### Biaxial strain in the (0001) plane and the in-plane stress of Al4In2PN5 (P3m1)

At which biaxial strain in the (0001) plane does the in-plane stress of Al4In2PN5 (P3m1) reach 1.3 GPa, within 0.3 GPa? Calculations with PBEsol in VASP answer this. Only the settings -1, -0.5, +0.5 and +1 % are available for runs.

The search begins at −0.5 %, with a result of −1.3 GPa. The current result is too low. Because more stretching needs more tensile stress, the search turned to +1 %, which gave 2.5 GPa.

By a linear estimate from the last two runs, the target lies near +0.53 %. The closest setting is +0.5 %. Its result is 1.3 GPa. The value falls within the tolerance. The search took three runs in all.